## Tuning the transverse strain of MnFe2Si (Heusler) through the strain along [111] under uniaxial stress

The aim of this part of the work was to locate the strain along [111] under uniaxial stress for which the transverse strain of MnFe2Si (Heusler) equals 0.26 % within a tolerance of 0.05 %. The calculations were carried out with PBEsol in Quantum ESPRESSO. Since runs are possible only at -2.4, -1.2, +1.2 and +2.4 %, the answer is restricted to these values.

An initial calculation at +1.2 % yields -0.26 %. It is known that a crystal that is stretched in one direction usually shrinks across it. As the current result was too low, this pointed to -1.2 % as the next setting, and the run there gave 0.26 %. This is close enough to the target of 0.26 % to fall within the tolerance, which ended the search.